Adjusting the pressure to reach a set maximum zone-centre phonon frequency without LO shift in CsO2 (I4/mmm)

At which pressure does the maximum zone-centre phonon frequency without LO shift of CsO2 (I4/mmm) come to 1198.6 cm⁻¹, within 1.0 cm⁻¹? This was determined from PBEsol calculations performed in VASP. Runs are available at 0, 2, 4 and 6 GPa and at no other settings.

We began at 0 GPa, which yielded 1189.4 cm⁻¹. An extreme setting was used for the first run, and its value fell short of the target. The remaining candidates therefore all lay to one side of it. Moving to 4 GPa gave 1201.7 cm⁻¹. The results at 0 GPa and 4 GPa bracket the target. A run at the intermediate setting 2 GPa yielded 1196.8 cm⁻¹. No setting met the tolerance. The target of 1198.6 cm⁻¹ lies between the results for 2 GPa and 4 GPa, which are neighbouring settings, but neither result is close enough. The nearer of the two is 2 GPa, with 1196.8 cm⁻¹, and linear interpolation between them places the target at about 2.7 GPa.